Which of 10 films that contain niobium has a density of states near the Fermi level of 0.61 states/eV per atom, within 0.03 states/eV per atom? The density of states near the Fermi level is calculated with PBE in GPAW, one candidate at a time. For each candidate, the mean nearest-neighbour distance is known from earlier work. The table collects these results.

\begin{tabular}{lrrr}
\hline
candidate & crystal structure & film & mean nearest-neighbour distance (Å) \\
\hline
TiNbSi4(110) & F222 & 8.4 Å & 2.5147 \\
TaNbWC3(010) & Imm2 & 8.9 Å & 2.1390 \\
TaNb5P6(010) & Imm2 & 5.0 Å & 2.4583 \\
Nb5V2Mn3(010) & – & 11 Å, V at the surface & 2.5838 \\
NbMo(010) & Cmmm & 9.2 Å & 2.7324 \\
Nb3W(110) & Fm-3m & 4.6 Å & 2.6589 \\
NbN(10-10) & NiAs type & 5.2 Å & 2.1297 \\
Ta2Nb4C3(10-10) & – & 8 Å, Ta at the surface & 2.1488 \\
Ta3NbC4(110) & P4/mmm & 4.5 Å & 2.1539 \\
NbSiC2(11-20) & R3m & 8.0 Å & 1.9134 \\
\hline
\end{tabular}

Earlier results for films that contain niobium show that those with a larger mean nearest-neighbour distance mostly have a higher density of states near the Fermi level. This guides the choice of candidate. First comes Ta2Nb4C3(10-10). Its result is 0.96 states/eV per atom. The result is too high. We turn to a smaller mean nearest-neighbour distance and choose NbSiC2(11-20) (1.9134 Å). It yields 0.29 states/eV per atom. This is too low. So a crystal with a larger mean nearest-neighbour distance is next: TaNbWC3(010), with a mean nearest-neighbour distance of 2.1390 Å. It gives 0.62 states/eV per atom. This crystal meets the target of 0.61 states/eV per atom. No more candidates need testing.